The question is which of 16 sheets that contain sulfur has an electron affinity of 5.336 eV within 0.100 eV. To answer it, we calculate the electron affinity with rev-vdW-DF2 in CP2K, taking the candidates one by one. Each candidate's band gap is already available from earlier calculations, and the table below sets these values out.

| candidate | form | band gap (eV) |
|---|---|---|
| ZrHf3S8 | 2 layers | 1.12 |
| SbSBr | single layer | 0.73 |
| ZrSeS | 3 layers | 0.55 |
| PtSnSe2S2 | 2 layers | 0.81 |
| ZrS3 | single layer | 1.18 |
| WMoTe3S | single layer | 1.00 |
| MgAl2S4 | single layer | 2.08 |
| PbS | single layer | 1.75 |
| HfS2 | 3 layers | 1.21 |
| VReMo2S8 | single layer | 1.40 |
| WMoSe3S | 2 layers | 1.15 |
| MoS2 | 4 layers | 0.97 |
| WSeS | 3 layers | 1.16 |
| PtSnS4 | single layer | 1.28 |
| HfSnS4 | single layer | 0.21 |
| HfSeS | single layer | 0.83 |

Our choice is guided by earlier results for sheets that contain sulfur, in which a larger band gap mostly went along with a smaller electron affinity. The first candidate is MoS2, and the calculation gives an electron affinity of 4.383 eV. To raise the result, a candidate with a smaller band gap is selected: ZrSeS (0.55 eV), giving 5.408 eV. The result lies close enough to the target of 5.336 eV, and this crystal is therefore the one sought.